At which biaxial strain in the (001) plane does Mg2Si (antifluorite) have a band gap of 0.306 eV? A deviation of up to 0.007 eV is accepted. The search uses r2SCAN calculations run in GPAW 26.7.0. Calculations can be performed at -2.25, -1.5, -0.75 and 0 % and at no other setting.

Run 1: 0 %. Result: 0.448 eV. Run 1 used the outermost setting. The value was above the target. Settings past this end do not exist. The search therefore continues inward with -0.75 %. This run gives 0.403 eV. A linear estimate from the last two runs gives about -2.37 %. The closest setting available is -2.25 %. The run there gives 0.308 eV. The target of 0.306 eV is met within the tolerance. The search stops here.

Every run described above appears in the next table. The order matches the order of the calculations.

| strain (%) | band gap (eV) |
|---|---|
| 0 | 0.448 |
| -0.75 | 0.403 |
| -2.25 | 0.308 |